The task is to pick, from 9 films that contain carbon, one with a minimum direct gap of 0.33 eV, allowing 0.03 eV either way. The minimum direct gap of each candidate is calculated with PBE in Quantum ESPRESSO, one at a time.

The table below lists the mean nearest-neighbour distance for each candidate, taken from earlier calculations.

```
candidate       crystal structure   film  mean nearest-neighbour distance (Å)
Al2CS(11-20)                 R-3m  9.6 Å                                2.122
GeSn3C2(11-20)               P3m1  7.6 Å                                2.254
ZrSiC2(010)                Pmc2_1  6.2 Å                                1.968
TiSiC2(11-20)                P3m1  6.4 Å                                1.884
Si3C(11-20)                   R3m  3.4 Å                                1.915
Al4C3(11-20)                 R-3m  8.4 Å                                1.967
BaCSNCl(010)               P2_1/m  4.6 Å                                1.957
Sc2CS(11-20)                 P3m1  5.7 Å                                2.161
Ge3C(11-20)                   R3m  3.7 Å                                2.025
```

To choose among the candidates, we relied on a trend seen in earlier results for films that contain carbon: a larger mean nearest-neighbour distance mostly goes with a smaller minimum direct gap.

The first candidate is Ge3C(11-20), and its minimum direct gap comes out as 0.70 eV. This is too high, so we next take a crystal with a larger mean nearest-neighbour distance: Al2CS(11-20), whose mean nearest-neighbour distance is 2.122 Å. It gives 0.46 eV. If the result changes linearly with the mean nearest-neighbour distance through the last two points, the target lies at about 2.175 Å. We therefore take Sc2CS(11-20), whose mean nearest-neighbour distance of 2.161 Å is the closest left, and get 1.01 eV. The result for Sc2CS(11-20) moved away from the target, against the rule of thumb. So the mean nearest-neighbour distance is not all that counts, and we continue the search. Since we are above the target, we look for a larger mean nearest-neighbour distance. For GeSn3C2(11-20) it is 2.254 Å, and the result is 0.33 eV. This is the crystal we were looking for, so the search ends here after four runs.